### Steering the density of Ti7CoCu8 (Pmm2) with the strain along [001] under uniaxial stress

Which strain along [001] under uniaxial stress puts the density of Ti7CoCu8 (Pmm2) at 6.628 g/cm³, allowing 0.004 g/cm³ either way? Runs with MACE-MPA-0 in MACE 0.3.16 provide the answer. The calculations could be run only at -3, -1.5, 0, +1.5 and +3 %.

A first run at +1.5 % returns 6.637 g/cm³. The value stands too high at this point. Because stretching a crystal usually lowers its density, the right move is clear. The search goes to +3 %. There it finds 6.617 g/cm³. The search stops here with no setting that fits. Neighbouring settings +1.5 % and +3 % give results on either side of 6.628 g/cm³. Neither is within the tolerance. Setting +1.5 % comes closest, with 6.637 g/cm³. Linear interpolation puts the target at around +2.2 %.